Goal: a transverse speed of sound of 1.76 km/s (tolerance 0.05 km/s) among 8 crystals that contain silver. Method: PBEsol in the unnamed plane-wave code, one candidate per run.

I start from the volume per atom of the candidates, which earlier calculations have already determined. The values are listed below.

```json
[
  {"candidate": "Al3NiAg", "structure": "P3m1", "volume per atom (Å³)": 15.30},
  {"candidate": "TiZnCuAgS4", "structure": "I-4", "volume per atom (Å³)": 19.61},
  {"candidate": "YAg2B2C", "structure": "I4/mmm", "volume per atom (Å³)": 13.35},
  {"candidate": "GaCd2AgSe4", "structure": "I-42m", "volume per atom (Å³)": 26.17},
  {"candidate": "Co2AgW", "structure": "P4/mmm", "volume per atom (Å³)": 12.81},
  {"candidate": "Na2Ag7P3", "structure": "C2/m", "volume per atom (Å³)": 28.53},
  {"candidate": "LiTa2AgSe6", "structure": "R3", "volume per atom (Å³)": 21.82},
  {"candidate": "Zn2AlAgO4", "structure": "I-42m", "volume per atom (Å³)": 12.07}
]
```

I guide the choice by a trend seen in earlier results for crystals that contain silver: those with a larger volume per atom mostly have a lower transverse speed of sound. Starting candidate: Na2Ag7P3, result 1.48 km/s. To bring the value up, I picked GaCd2AgSe4, with a smaller volume per atom (26.17 Å³), and got 1.73 km/s. This crystal is the one I was looking for.